Using PET-MAD-S 1.6 in UPET 0.3.1, we look for the biaxial strain in the (100) plane that brings the mean nearest-neighbour distance of FeSe2 (Pnnm) to 2.324 Å, within 0.004 Å. The runs can only be made at the following settings: -2.4, -1.2, 0, +1.2 and +2.4 %.

The search begins with a run at 0 %, which gives 2.364 Å.

At this point the value is too high. It is known that stretching a crystal usually moves its atoms apart, so the search moves to −1.2 %. The result there is 2.345 Å.

If we draw a straight line through the last two results, it meets the target at roughly −2.5 %. We use the closest setting, −2.4 %, and obtain 2.326 Å.

With this result close enough to 2.324 Å, the search ends after three runs.